## Matching a wanted band gap within a set of crystals with the wurtzite structure

Target: a band gap of 2.0 eV, with a tolerance of 0.1 eV. Candidates: 10 crystals with the wurtzite structure. Each is calculated in turn with revPBE in FLEUR. The geometries were taken from an earlier relaxation with PBEsol.

Below, each candidate appears with its mean atomic mass, which is already known.

| candidate | mean atomic mass (u) |
|---|---|
| HgTe | 164 |
| BN | 12 |
| MgO | 20 |
| HfN | 96 |
| WN | 99 |
| AlP | 29 |
| CdTe | 120 |
| GaAs | 72 |
| ZnSe | 72 |
| GaP | 50 |

Earlier results for crystals with the wurtzite structure show that those with a higher mean atomic mass mostly have a smaller band gap. We use this to guide the choice. First up is MgO, which gives 3.6 eV. That result is too high, so a crystal with a higher mean atomic mass comes next: GaAs, whose mean atomic mass is 72 u. It gives 0.5 eV. A straight line through the last two results puts the target at a mean atomic mass of about 47 u. Of the remaining candidates, GaP comes closest, with 50 u, and gives 1.5 eV. The linear estimate from the last two results points to a mean atomic mass near 39 u. The nearest remaining crystal is AlP (29 u), which gives 2.0 eV. This crystal meets the target, and the search ends after four runs.